The aim is to find, among 9 crystals that contain sodium, one with a volume per atom of 20.88 Å³ to within 0.50 Å³. I compute the volume per atom for one candidate at a time using PBE in VASP 6.6.1. Each candidate's mean atomic mass is known in advance, as listed in the following table.

| candidate | mean atomic mass (u) |
|---|---|
| Na3AlO3 (P6/mmm) | 20.56 |
| Na2Te2H (P4/mmm) | 60.44 |
| NaCl (wurtzite) | 29.22 |
| Na4TmSb (F-43m) | 63.77 |
| Na2ZrO2 (P-3m1) | 33.84 |
| NaYC (P4/mmm) | 41.30 |
| NaSr2 (P3m1) | 66.08 |
| Na3ZrB (P6_3/mmc) | 34.20 |
| Na4AlO (Immm) | 22.49 |

For crystals that contain sodium, earlier results indicate that the volume per atom is mostly larger where the mean atomic mass is higher. This guides my choice.

For the first candidate, NaCl, the calculation gives 27.97 Å³. The result exceeds the target. I therefore choose Na4AlO, whose mean atomic mass is lower at 22.49 u, and obtain 25.61 Å³. The value lies above the target, so I select Na3AlO3, with a lower mean atomic mass of 20.56 u. I find 16.82 Å³. I conclude the search after three runs without finding the wanted crystal. The search rule, together with the computed values, places the required mean atomic mass between 20.56 u and 22.49 u, and none of the candidates not yet tried lies there. Of all results, the value for Na3AlO3, 16.82 Å³, came closest.